This section shows how the pressure needed for a volume per atom of 27.141 Å³ in SbAsTe2Se (C2) can be found by calculation. We accept a deviation of 0.100 Å³ and use LDA in CP2K. The calculations can be carried out only at the following settings: 0, 1, 2, 3 and 4 GPa.

The first run, at 0 GPa, gives 28.137 Å³.

The current value is too high. From physics we expect the following: pressure lowers the volume per atom. Following this, we continue with 2 GPa and obtain 26.423 Å³.

If we draw a straight line through the last two runs, it meets the target at roughly 1.2 GPa. We therefore take the nearest available setting, 1 GPa, and obtain 27.184 Å³.

This lies within the tolerance, and we stop the search at this point.